**Identifying a crystal with the required formation energy from among crystals that contain germanium**

We require a crystal, from 13 crystals that contain germanium, whose formation energy is -1.09 eV/atom (tolerance 0.09 eV/atom). Each candidate is calculated in turn with SevenNet 0.13.0 at the SevenNet-l3i5 level.

Previous calculations provide the volume per atom for each candidate, as follows.

```
candidate    structure  volume per atom (Å³)
ZrNbGe2O6       P4/mmm                 13.85
TaSiGe          P4/mmm                 15.43
Si3GeN4O2           P1                 12.61
LuFe6Si3Ge3      P-6m2                 13.16
NiWGe             I4mm                 14.68
GeSnO4          I4_1md                 11.22
Ta2W2Si7Ge        Imm2                 14.44
MgZnSi2GeO8         Cm                 11.09
ZrGeO4          P4/mmm                 10.51
Ge2TeSe           R-3m                 24.99
NiIrGe2         Pmn2_1                 14.88
Ge3Pb            P-4m2                 28.33
ZnGeO2          Cmc2_1                 12.22
```

In crystals that contain germanium, earlier calculations show the formation energy tending to be higher when the volume per atom is larger. Candidates are chosen with this in mind. First candidate: NiIrGe2, giving a formation energy of -0.35 eV/atom. Since the value is too high, the search moves to a smaller volume per atom and takes ZrGeO4 (10.51 Å³), which yields -2.09 eV/atom. The straight line through the two latest results meets the target at a volume per atom of about 13.02 Å³. Among the remaining crystals LuFe6Si3Ge3, with 13.16 Å³, is closest, and its result is -0.43 eV/atom. From the last two results, a linear estimate puts the target at a volume per atom of roughly 12.11 Å³. Among those left, ZnGeO2 is nearest with 12.22 Å³. It yielded -1.11 eV/atom. That matches the target of -1.09 eV/atom, so this is the crystal being looked for.